At what pressure does the change in volume per atom of Zr3Al (Cu3Au type) equal -1.70 % to within 0.20 %? This is determined by LDA calculations in CP2K 2026.2. The set of permitted settings is restricted to 2, 4, 6 and 8 GPa.

At 8 GPa the calculation yields -6.18 %. An extreme setting was used first and gave a value below the target. The search is thus confined to the settings on the opposite side, of which 6 GPa is taken next. It yields -4.79 %. A straight line through the last two runs reaches the target at about 1.6 GPa. The nearest available setting is 2 GPa, which gives -1.72 %. With this result the target of -1.70 % is reached within the tolerance, and the search stops.

The following table lists each run described above, in the order performed.

| pressure (GPa) | change in volume (%) |
|---|---|
| 8 | -6.18 |
| 6 | -4.79 |
| 2 | -1.72 |